### Target Debye temperature: a search over crystals of three elements

The aim is to find, among 12 crystals of three elements, one with a Debye temperature of 306.19 K ± 4.00 K. Candidates are calculated one by one with EAM in LAMMPS. The mean atomic mass of each candidate is already known. It is listed below.

```
candidate  structure  mean atomic mass (u)
NiCu2Pt         Pmm2                 95.22
Ta2WMo3         Amm2                138.93
NiCu9Pt2        Cmmm                 85.06
AgAu3Pd4        C2/m                140.56
Ti2AlCu         P3m1                 46.57
AlCo2Ag        P-6m2                 63.18
FeNi5Pt2      P4/mmm                 92.43
CoNiPt2         Pmmm                126.95
CoCu2Pt         P4mm                 95.28
Al9CuAg2      P4/mmm                 43.51
CoNi2Pd          R3m                 70.68
FeNi2Pt3        P2/m                126.41
```

The choice is guided by earlier results for crystals of three elements. In these, the Debye temperature is mostly lower where the mean atomic mass is higher.

The search begins with CoNiPt2. The calculated Debye temperature is 275.95 K. This is too low. A crystal with a lower mean atomic mass is next: CoCu2Pt, with 95.28 u. It gives 287.35 K. The result falls short of the target. We move to NiCu9Pt2, with a lower mean atomic mass of 85.06 u, and get 321.03 K. A straight line through the last two results puts the target at a mean atomic mass of about 89.56 u. Of those left, FeNi5Pt2 is nearest, with 92.43 u. It gives 324.90 K. This goes against the rule of thumb: FeNi5Pt2 moved the value away from the target. So the mean atomic mass alone does not decide it. We continue. To bring the value down, a crystal with a higher mean atomic mass is chosen. This is NiCu2Pt (95.22 u), which gives 304.02 K. This crystal matches the target. No further candidates are needed.